# Selecting one of the crystals that contain phosphorus by its minimum direct gap

GLLB-SC calculations in GPAW 26.7.0 are run on 13 crystals that contain phosphorus, one at a time, until one shows a minimum direct gap of 1.73 eV within 0.10 eV. The calculations start from structures that had already been relaxed with PBE. The candidates and their known mean atomic masses:

| candidate | structure | mean atomic mass (u) |
|---|---|---|
| B6P | R-3m | 13.69 |
| Ag5PS4Cl2 | Amm2 | 64.12 |
| Mg3AsP | Cmme | 35.76 |
| Ga2AsP | C2/m | 61.34 |
| In3AsP2 | P3m1 | 80.22 |
| Al2GaInP4 | P-42m | 45.30 |
| B2PN | P3m1 | 16.65 |
| Li2MgPbP2O8 | P-3 | 31.09 |
| BaPI | Cc | 98.40 |
| Ga4B3P7 | Cm | 37.72 |
| Ga2AsP | P-4m2 | 61.34 |
| BP | wurtzite | 20.89 |
| AlIn4P5 | Imm2 | 64.11 |

Among crystals that contain phosphorus, a higher mean atomic mass has mostly gone with a smaller minimum direct gap in earlier results, and the search uses this.

1. The search starts with B6P, which yields 3.82 eV.
2. The last result is above the target, so Ga4B3P7 follows, whose mean atomic mass of 37.72 u is higher. It yields 1.26 eV.
3. By a linear estimate, the target corresponds to a mean atomic mass of about 33.31 u. The next candidate is Li2MgPbP2O8, nearest at 31.09 u, which gives 8.10 eV.
4. The last two results, joined by a straight line, point to a mean atomic mass of roughly 37.26 u. Among those left, Mg3AsP is closest at 35.76 u, and its result is 1.69 eV.

This is the crystal the search was looking for. It took four runs.